## Searching crystals of space group Cm for a target effective hole mass

We seek, among 14 crystals of space group Cm, a crystal whose effective hole mass equals 0.337 mₑ to within 0.060 mₑ. Each candidate is computed in turn with LAK in VASP. Prior to these calculations, the geometries were relaxed using r2SCAN. Earlier calculations give the band gap of each candidate, as listed below.

```
candidate       band gap (eV)
Ga5InSb5As                0.4
AlIn5As6                  0.9
CdHg3Pb2Te4Se2            0.9
Si5Ge6Sn                  0.8
SiGe8Sn                   0.6
Na2Mg2SbP                 1.1
MgCd4HgSe4S2              1.4
GaIn2AsP2                 1.3
ZrTi2Pb3O9                2.8
Ga5SbAs3P                 1.2
Zn2Cd3HgS6                1.7
AlGaSb4N6                 1.5
AlGaIn4N6                 1.1
ZrSi2Ge4SnO16             3.2
```

Guided by earlier results for crystals of space group Cm, in which a larger band gap mostly accompanies a larger effective hole mass, the search picks candidates accordingly.

The first candidate, GaIn2AsP2, gives an effective hole mass of 0.200 mₑ. A larger band gap is needed, and AlGaSb4N6 (1.5 eV) is calculated next, returning 1.778 mₑ. Following a straight line through the last two results points to a band gap of roughly 1.3 eV. The nearest candidate, MgCd4HgSe4S2 with 1.4 eV, gives 0.369 mₑ. Matching the target of 0.337 mₑ, this crystal is the one sought, found after three runs.